## Finding the thickness of a film with (110) faces at which AlSb (zinc blende) reaches a target ionisation energy

The ionisation energy of AlSb (zinc blende) is to be brought to 4.812 eV, within 0.004 eV, by choosing the thickness of a film with (110) faces. The calculations use VASP with PBE. Calculations can be done at 4.4, 8.8, 13.2 and 17.6 Å and at no other setting.

The first value, obtained at 8.8 Å, is 4.860 eV. The result exceeds the target, and a single run gives no direction. A second run at 4.4 Å yields 5.133 eV. Since the last step moved away from the target, the next run is at 13.2 Å, on the opposite side, and yields 4.824 eV. The last change went the right way without reaching the target. Continuing to 17.6 Å gives 4.814 eV. With this value the target of 4.812 eV is met, and no further run is needed.